Finding the share of S replaced by Cl that gives Mo3SeS5 (Cm) a target maximum gap near the Fermi level

The task is to find the share of S replaced by Cl at which Mo3SeS5 (Cm) has a maximum gap near the Fermi level of 0.465 eV, to within 0.010 eV. The maximum gap near the Fermi level is calculated with LDA in CP2K. The available settings are 0, 6.67, 10 and 20 %, and no other values can be run.

The first run, at 6.67 %, gives 0.618 eV. Too high so far. To learn which way the value moves, we make a second run at 0 %, which gives 0.684 eV. A linear estimate based on the last two runs gives about 22.1 %. Running at the nearest setting, 20 %, yields 0.472 eV. No more runs are needed, since this result is within the tolerance of the target.